**Finding the biaxial strain in the (100) plane that gives SiGe9 (Imm2) a chosen volume per atom**

Our question is at what biaxial strain in the (100) plane the volume per atom of SiGe9 (Imm2) reaches 22.176 Å³, allowing a tolerance of 0.030 Å³. To answer it, we run calculations with Tersoff in LAMMPS. Only -1.5, -1, -0.5 and 0 % are available as settings for the runs, and any answer must be chosen from among them.

To get started, we calculate at 0 % and obtain 22.346 Å³. With a value that is too high, we can use what physics tells us to pick the next setting. In this case stretching a crystal usually gives it more volume, which points toward −0.5 %, and that setting gives 22.174 Å³. That result is close enough to the target, 22.176 Å³, and the search ends after two runs.